The volume per atom of W4Se7S (Cm) as a function of the strain along [100] under uniaxial stress

Using SIESTA with LDA, we search for the strain along [100] under uniaxial stress at which the volume per atom of W4Se7S (Cm) equals 19.53 Å³ to within 0.04 Å³. Calculations can be run only at the settings -1.5, 0, +1.5 and +3 %.

We begin at 0 %, which gives 19.31 Å³.

The result is too low. Physics helps with the next choice here: stretching a crystal usually gives it more volume. Following this, we move to +1.5 %, which gives 19.55 Å³.

With this, the target of 19.53 Å³ is met within the tolerance, and we stop.